**Finding the biaxial strain in the (0001) plane at which PdPtSi (P-62m) attains a chosen mean nearest-neighbour distance**

I sought the biaxial strain in the (0001) plane at which the mean nearest-neighbour distance of PdPtSi (P-62m) reaches 2.440 Å within 0.001 Å, using SevenNet-l3i5 calculations in SevenNet 0.13.0. Calculations can be carried out only at the following settings: -1.5, -1, -0.5 and 0 %.

The initial calculation at 0 % resulted in 2.461 Å.
The value obtained so far was too high. Since stretching a crystal usually moves its atoms apart, I chose −0.5 % as the next setting, which gave 2.454 Å.
A straight line through the last two runs reaches the target at about −1.50 %. The nearest available setting is −1.5 %, which gave 2.440 Å.
This lies within the tolerance around the target of 2.440 Å, so I ended the search after three runs.